We want the volume per atom of ZrSnPb2O6 (Amm2) to equal 13.95 Å³, within 0.03 Å³. The setting we vary is the biaxial strain in the (100) plane. Each run is a PET-OMAD-S calculation in UPET. Only the following settings can be chosen for a run: -2.25, -1.5, -0.75 and 0 %.

The first run is at 0 %. It gives 14.04 Å³. The current value is too high. Here the physics helps, since stretching a crystal usually gives it more volume. The next setting is therefore -1.5 %. It gives 13.76 Å³. A linear estimate from the last two runs points to about -0.48 %. We cannot use that exact value. The closest setting is -0.75 %, and it gives 13.90 Å³. Look at -0.75 % and 0 %. No other setting lies between them. The target of 13.95 Å³ falls between their results. But both results miss the tolerance. So the search ends with -0.75 % as the closest, at 13.90 Å³. Drawing a straight line between the two results gives about -0.48 %.